For 16 crystals of three elements I look for a maximum zone-centre phonon frequency without LO shift of 189 cm⁻¹, allowing 20 cm⁻¹. The maximum zone-centre phonon frequency without LO shift is calculated in MACE with MACE-MPA-0, one candidate after another.

Earlier calculations give the following values of mean nearest-neighbour distance for the candidates.

```
candidate  structure  mean nearest-neighbour distance (Å)
Nb2PtSi2        Immm                                 2.49
NbMoC         P4/nmm                                 2.11
NiCu2Ag         P4mm                                 2.56
HfTiSi4         F222                                 2.60
Pd5PtGe3        Amm2                                 2.54
WTeO6         P4/mmm                                 1.92
CrRe2O9       P4/mmm                                 1.86
GeSnO3          C2/c                                 1.85
Li6MgO4       P6_3mc                                 1.92
CrPtSe2        P-3m1                                 2.67
W2MoSi6         C2/m                                 2.61
ZrCoGe2       P4/nmm                                 2.57
Hf3Si3N8          Pm                                 1.82
Ni5Si3Ge2       P2/m                                 2.42
TiAlCu          I4mm                                 2.61
Ti2MoN3        P-3m1                                 2.11
```

Among crystals of three elements, a larger mean nearest-neighbour distance has mostly gone with a lower maximum zone-centre phonon frequency without LO shift in earlier results. I let this guide which candidate to try.

The first candidate is CrRe2O9, and its maximum zone-centre phonon frequency without LO shift comes out as 846 cm⁻¹. That is too high, so I turn to a crystal with a larger mean nearest-neighbour distance: CrPtSe2, whose mean nearest-neighbour distance is 2.67 Å. It gives 176 cm⁻¹. This crystal meets the target of 189 cm⁻¹, so the search ends here.